### Finding the share of Bi replaced by As that gives AlGaBiSb (R3m) the wanted volume per atom

Using PBE in GPAW 26.7.0, I search for the share of Bi replaced by As at which the volume per atom of AlGaBiSb (R3m) equals 26.798 Å³, within 0.200 Å³. For this question, I am limited to 0, 33.3, 66.7 and 100 %.

A run at 33.3 % comes first, and it yields 29.845 Å³.

The value so far is too high, but I do not yet know which way to go. A second run at 100 % gives 26.707 Å³.

The result is close enough to the target, so I end the search after two runs.

If I interpolate between the runs, the value of exactly 26.798 Å³ lies at about 98.1 %.